This entry documents a search for the share of Si replaced by Ge at which W2MoSi6 (C222) attains a density of 10.386 g/cm³ (tolerance 0.100 g/cm³), using PBE in GPAW. The search is restricted to the computed settings, namely 0, 16.7, 50, 83.3 and 100 %.

Starting at 100 %, the value obtained is 10.764 g/cm³. The search began at the end of the range of settings. That result exceeded the target, which leaves settings in only one direction. Accordingly, 50 % followed, with a result of 9.745 g/cm³. From the last two points, a linear estimate puts the target at roughly 81 %. The nearest setting is 83.3 %, where the result is 10.434 g/cm³. The result is close enough to 10.386 g/cm³, so no further runs are needed. The search took three runs.